The goal is a substitution energy of -1.8 eV, within 0.2 eV, among 12 tantalum-doped crystals. Each candidate is calculated in turn, using PBEsol in Quantum ESPRESSO 7.5.

Below, each candidate is listed with its change in volume per atom from earlier calculations.

| candidate | crystal structure | defect | change in volume (%) |
|---|---|---|---|
| MoO3 | ReO3 type | Ta-doped, cell of 32 atoms | 1.354 |
| ZrNbO4 | P-4m2 | Ta-doped, cell of 24 atoms | -0.440 |
| NbSiC2 | P3m1 | Ta-doped, cell of 36 atoms | 0.017 |
| NbAl3 | I4/mmm | Ta-doped, cell of 36 atoms | -0.048 |
| Nb2Cr2CN | P4mm | Ta-doped, cell of 24 atoms | -0.079 |
| AlRu2Mo | Heusler | Ta-doped, cell of 32 atoms | 0.405 |
| TiSi2C3 | P3m1 | Ta-doped, cell of 48 atoms | 0.488 |
| WMo7 | Im-3m | Ta-doped, cell of 32 atoms | 0.342 |
| ZrAl3 | I4/mmm | Ta-doped, cell of 32 atoms | -1.189 |
| Zr3HfO8 | I-42m | Ta-doped, cell of 24 atoms | -0.540 |
| IrO2 | P4_2/mnm | Ta-doped, cell of 24 atoms | 1.786 |
| TiMo7 | Cmmm | Ta-doped, cell of 32 atoms | 0.488 |

For tantalum-doped crystals, earlier results mostly pair a larger change in volume per atom with a lower substitution energy. Candidates are picked with this in mind.

1. The first candidate is Ta-doped Nb2Cr2CN, with a substitution energy of -0.1 eV.
2. Too high. Moving to a larger change in volume per atom, we try Ta-doped TiMo7 (0.488 %) and get 0.2 eV.
3. This run on Ta-doped TiMo7 went the wrong way, showing that change in volume per atom is not the only factor. We continue the search. With the result too high, we turn to Ta-doped MoO3, which has a larger change in volume per atom (1.354 %). Result: -1.6 eV.

Here the search ends, since this is the crystal that was looked for.